# On the density of crystals that contain arsenic and the choice of a crystal with a set value

Which of 10 crystals that contain arsenic comes to a density of 4.90 g/cm³, within 0.08 g/cm³, was determined through successive PBEsol calculations in SIESTA 5.4.2, one candidate per run. The following table lists the candidates with their previously known mean atomic masses.

```json
[
  {"candidate": "Al2GaAs3", "structure": "Imm2", "mean atomic mass (u)": 58.08},
  {"candidate": "AlGa3AsPN2", "structure": "Cm", "mean atomic mass (u)": 46.26},
  {"candidate": "AlB2As3", "structure": "P3m1", "mean atomic mass (u)": 45.56},
  {"candidate": "SbAsTe2S", "structure": "Cm", "mean atomic mass (u)": 96.79},
  {"candidate": "Al3AsN2", "structure": "P3m1", "mean atomic mass (u)": 30.65},
  {"candidate": "Cd2AsCl", "structure": "R3m", "mean atomic mass (u)": 83.80},
  {"candidate": "GaAl3As4", "structure": "P-43m", "mean atomic mass (u)": 56.29},
  {"candidate": "Ga2In6As7N", "structure": "Pm", "mean atomic mass (u)": 85.43},
  {"candidate": "Ga3InAs2N2", "structure": "Fmm2", "mean atomic mass (u)": 62.73},
  {"candidate": "BaPd2As2", "structure": "I4/mmm", "mean atomic mass (u)": 100.00}
]
```

For crystals that contain arsenic, earlier calculations indicate that the density is mostly higher where the mean atomic mass is higher. The search made use of this.

Starting with Ga3InAs2N2, the calculation gives a density of 5.84 g/cm³.

Since the value exceeds the target, the next candidate is AlB2As3, whose mean atomic mass is lower at 45.56 u. Its result is 4.51 g/cm³.

A linear estimate from the two latest results places the target near a mean atomic mass of 50.59 u. The nearest remaining crystal is AlGa3AsPN2 (46.26 u), which yields 4.85 g/cm³.

This crystal is therefore the one that was sought, and the search ended there.